Finding the biaxial strain in the (11-20) plane that gives GaN (wurtzite) a chosen density

We look for the biaxial strain in the (11-20) plane at which the density of GaN (wurtzite) reaches 6.202 g/cm³ within 0.010 g/cm³, and answer this with Tersoff calculations in LAMMPS 22 Jul 2025. Calculations are possible at -3.6, -2.4, -1.2 and 0 % and at no intermediate or further settings.

We start at 0 % and obtain 6.109 g/cm³.

So far the result is too low, and stretching a crystal usually lowers its density. The search therefore continues with -2.4 % and obtains 6.286 g/cm³.

The last two runs, joined by a straight line, point to about -1.3 %. At -1.2 %, the nearest available setting, the result is 6.197 g/cm³.

This is close enough to the target of 6.202 g/cm³, which ends the search after three runs.